### ZrPtGe (half-Heusler): setting the band gap by biaxial strain in the (001) plane

For ZrPtGe (half-Heusler), the question is which biaxial strain in the (001) plane gives a band gap of 1.32 eV, to within 0.01 eV. It is answered with r2SCAN calculations in VASP. Only the following settings can be calculated: -4.5, -3, -1.5 and 0 %.

The search starts at 0 %, which gives 1.36 eV. The search began at one end of the range, where the value came out too high. Moving to the only side left, −1.5 % gives 1.31 eV. That meets the target of 1.32 eV within the tolerance, and the search stops after two runs. By interpolation between the runs, the setting for exactly 1.32 eV is about −1.20 %.